**Tuning Al2Ga3BN6 (Cm) to a wanted minimum direct gap by varying the pressure**

At what pressure does Al2Ga3BN6 (Cm) reach a minimum direct gap of 3.68 eV, to within 0.01 eV? Calculations with rSCAN in GPAW 26.7.0 can settle this. The crystal structures were relaxed beforehand with PBEsol, not with the method used for these values. You can't pick an arbitrary value here. Runs are possible only at 0, 2, 4 and 6 GPa.

I started at 4 GPa, which gives 3.75 eV. Too high, but a single run doesn't show the trend. A second run at 2 GPa gives 3.68 eV. The result is within the tolerance around the target, which ends the search after two runs.